Selecting from crystals that contain tungsten by refractive index

Among 12 crystals that contain tungsten, one with a refractive index of 2.527 is sought. The tolerance is 0.020. Candidates are calculated one after another with PBE in VASP 6.6.1. For each candidate, the band gap is already known from previous calculations. The table collects these values.

```
candidate	band gap (eV)
La2WO6 (R-3)	3.04
MgZn2WO6 (I4/m)	1.57
SrLaTlWO6 (F-43m)	2.27
RbSrLaWO6 (F-43m)	2.53
Ba2CaWO6 (I4/m)	2.89
Li6WO6 (R-3)	3.32
Li2WGeO6 (R-3)	2.64
WTeO6 (R-3)	1.63
WMoO6 (Amm2)	1.42
WN2 (P-6m2)	1.08
Ca2WSeO8 (I-4)	3.76
NaTiAgWO6 (R3)	1.73
```

For crystals that contain tungsten, earlier results link band gap and refractive index. A higher value of one mostly comes with a lower value of the other. The choice of candidates follows this.

The first run is for RbSrLaWO6. It gives 2.142. The target is higher than this. A smaller band gap is needed. NaTiAgWO6, with 1.73 eV, yields 2.537. The result matches the target of 2.527 within the tolerance. The search ends with this crystal.